## Crystals of three elements screened by band gap

Calculations with LAK in VASP 6.6.1 were made for one candidate after another, to find among 14 crystals of three elements one with a band gap of 7.06 eV within 0.20 eV.

Earlier calculations had already given the formation energy of every candidate. These values were as follows.

| candidate | structure | formation energy (eV/atom) |
|---|---|---|
| Si3Ge5Sn2 | I-4m2 | 0.101 |
| Ta2WMo3 | P4/mmm | -0.158 |
| NiPdSi2 | Pmc2_1 | -0.305 |
| MgGeN2 | I-42d | -0.707 |
| HfWO4 | P4/mmm | -2.696 |
| HfAlAu | half-Heusler | -0.512 |
| ScGa2N3 | Immm | -0.777 |
| TiAlAu | half-Heusler | -0.418 |
| LaScO3 | R-3c | -3.897 |
| Pb4TeSe3 | Pm-3m | -0.628 |
| ThK2F6 | P-62m | -4.023 |
| AlInO3 | R3c | -2.604 |
| CsPbI3 | cubic perovskite | -1.333 |
| LiMgH2 | P4/mmm | -0.018 |

The choice of candidates followed earlier results for crystals of three elements, in which a higher formation energy mostly came with a smaller band gap.

The first candidate was Pb4TeSe3, with a band gap of 0.96 eV. The result fell short of the target, and ThK2F6, whose formation energy was -4.023 eV/atom, was chosen for its lower formation energy. It gave 7.05 eV. This was the crystal that had been looked for, and the search ended.